Calculations with PBEsol in the unnamed plane-wave code are used, one candidate at a time, to find which of 10 crystals that contain titanium reaches a maximum zone-centre phonon frequency without LO shift of 621.3 cm⁻¹, allowing 20.0 cm⁻¹.

Earlier calculations give the mean nearest-neighbour distance of each candidate, as listed in the table below.

```json
[
  {"candidate": "La2Ti2O7", "structure": "Cmc2_1", "mean nearest-neighbour distance (Å)": 1.970},
  {"candidate": "La2TiMnO6", "structure": "Fm-3m", "mean nearest-neighbour distance (Å)": 2.066},
  {"candidate": "Ti2GaN", "structure": "R3m", "mean nearest-neighbour distance (Å)": 2.235},
  {"candidate": "TiMoN2", "structure": "Pnnm", "mean nearest-neighbour distance (Å)": 2.130},
  {"candidate": "Hf2TiC2N", "structure": "P-3m1", "mean nearest-neighbour distance (Å)": 2.228},
  {"candidate": "Ti2NbCN2", "structure": "I4mm", "mean nearest-neighbour distance (Å)": 2.100},
  {"candidate": "Ti3Mn", "structure": "Cu3Au type", "mean nearest-neighbour distance (Å)": 2.780},
  {"candidate": "TiWN", "structure": "Pmn2_1", "mean nearest-neighbour distance (Å)": 2.058},
  {"candidate": "HfTi2NbN4", "structure": "P-6m2", "mean nearest-neighbour distance (Å)": 2.150},
  {"candidate": "TiAlNiCu", "structure": "F-43m", "mean nearest-neighbour distance (Å)": 2.549}
]
```

For crystals that contain titanium, earlier calculations indicate that where the mean nearest-neighbour distance is larger, the maximum zone-centre phonon frequency without LO shift is mostly lower. This trend steers the search. The search opens with HfTi2NbN4, for which the result is 688.9 cm⁻¹. To bring the result down, a crystal with a larger mean nearest-neighbour distance is needed, and Ti2GaN, with a mean nearest-neighbour distance of 2.235 Å, gives 615.8 cm⁻¹. This result lies within the tolerance, and the crystal is the one sought.